**Screening crystals that contain aluminium for a target Grüneisen parameter**

The question is which of 12 crystals that contain aluminium reaches a Grüneisen parameter of 1.982, with a tolerance of 0.060. Candidates are calculated individually with LDA in Quantum ESPRESSO. Earlier calculations provide the shear modulus of all candidates. They are collected in the table below.

```
candidate,shear modulus (GPa)
AlNi (CsCl type),82.15
Al2AsP (P-4m2),44.27
LiAlSi (half-Heusler),55.91
AlRh (CsCl type),103.70
AlBP2 (P-4m2),77.56
AlCo (CsCl type),126.21
AlInAs2 (P-4m2),33.87
Al2Ru (Fddd),114.81
AlSb (zinc blende),30.18
AlAs (zinc blende),41.19
LiAlGe (half-Heusler),53.92
AlP (zinc blende),47.46
```

The choice is guided by earlier results for crystals that contain aluminium: a larger Grüneisen parameter is mostly found where the shear modulus is higher.

The search starts with AlSb, which gives 0.502. The result is too low, so the next candidate has a higher shear modulus: AlRh, at 103.70 GPa. It gives 1.965. This crystal meets the target, which ends the search.